Among 13 crystals of three elements, we search for one whose effective hole mass equals 0.441 mₑ to within 0.070 mₑ. Each candidate is calculated in turn with PBEsol in VASP. For each candidate, the table below lists the band gap obtained in earlier calculations.

| candidate | structure | band gap (eV) |
|---|---|---|
| NbAsO4 | Pnna | 2.41 |
| Hf3TiS8 | I-42m | 0.62 |
| Tl2TeS4 | I4/m | 0.83 |
| Mg3HgSe4 | P-43m | 1.33 |
| Sc2AlN3 | Imm2 | 2.29 |
| Si4SnC5 | Imm2 | 0.80 |
| GaAlAs2 | I-42d | 1.17 |
| CaY2Se4 | spinel | 2.04 |
| B5As4P | R3m | 0.99 |
| Zn5Te4S | R3m | 0.49 |
| Mg2PI | R-3m | 0.82 |
| KTaO3 | Fd-3m | 3.38 |
| MgHfO3 | C2/m | 4.28 |

For crystals of three elements, earlier results indicate that the effective hole mass is mostly larger where the band gap is larger. This relation helps in choosing which candidate to try. Starting with Zn5Te4S, we obtain an effective hole mass of 0.194 mₑ. Since the value is too low, we move to a crystal with a larger band gap, namely Tl2TeS4 at 0.83 eV. Its result is 0.679 mₑ. A straight line through the last two results puts the target at a band gap of about 0.66 eV. Among the remaining candidates, Hf3TiS8 comes nearest, at 0.62 eV, and it gives 0.476 mₑ. The search thus ends with this crystal, which matches the target of 0.441 mₑ within the tolerance. In total it took three runs.